At which biaxial strain in the (001) plane does HfO2 (P4_2/nmc) have a density of 10.97 g/cm³, to within 0.03 g/cm³? We address this with PBE calculations in CP2K 2026.2. Runs were possible only at the settings -3, -2, -1 and 0 %.

At 0 %, the calculation yields 10.46 g/cm³. The result so far is too low. It is known that stretching a crystal usually lowers its density. The next run therefore uses -2 %. It gives 10.79 g/cm³. A linear estimate from the last two points puts the target near -3.1 %. We run at -3 %, the closest setting available. The result is 10.96 g/cm³. The run at -3 % gives 10.96 g/cm³, which is close enough to 10.97 g/cm³. This concludes the search.